# Sc3In2N5 (R-3m): finding the right biaxial strain in the (0001) plane for a target in-plane stress

So for Sc3In2N5 (R-3m), we're looking for the biaxial strain in the (0001) plane where the in-plane stress comes out at -5.104 GPa, within 0.700 GPa. The runs are PBE, done in the unnamed code. The choices are -1.5, -0.75, +0.75 and +1.5 %. Those are the only settings we can run.

First run: -1.5 %. Result: -6.784 GPa. The last value was too low. We know more stretching needs more tensile stress. That tells us the side to search. +0.75 % is next, and it gives 3.107 GPa. Between -1.5 % and +0.75 % the value crosses the target. So -0.75 % is next. It comes out at -3.292 GPa. Look at -1.5 % and -0.75 %. They are next to each other, and -5.104 GPa lies between their results. But neither is within the tolerance. -1.5 % is closer, with -6.784 GPa. If we join the two results with a straight line, we reach -5.104 GPa at roughly -1.14 %.